The aim was to find the share of V replaced by Ti at which the volume per atom of VWN2 (Imm2) reached 9.499 Å³, within 0.020 Å³. Each run was a PBE calculation in Quantum ESPRESSO 7.5. No runs were possible at settings other than 0, 33.3, 66.7 and 100 %.

The starting point was 33.3 %, where the value came out as 9.642 Å³.

The value exceeded the target, and one run alone gave no direction. A run at 66.7 % followed and gave 9.775 Å³.

Reversing direction, the next run was made at 0 %, giving 9.509 Å³.

This met the target within the tolerance. In all, three runs were made.